## Required biaxial strain in the (001) plane for a given minimum direct gap of GeO2 (rutile)

For GeO2 (rutile) I looked for the biaxial strain in the (001) plane that gives a minimum direct gap of 0.868 eV, accepting a deviation of up to 0.009 eV. The calculations were done with AM05 in SIESTA 5.4.2. Only the following settings can be run: -1, -0.5, 0, +0.5 and +1 %.

A first calculation at 0 % yields 0.914 eV. This is above the target, but one run alone does not show the trend. The second run, at -0.5 %, gives 0.962 eV. From the last two runs, a linear estimate points to about +0.48 %, so I chose +0.5 % as the nearest available setting. It gives 0.872 eV. This value is acceptable, and I stopped the search.

Below is a summary of each run mentioned so far, kept in the order they were made.

```
strain (%),minimum direct gap (eV)
0,0.914
-0.5,0.962
0.5,0.872
```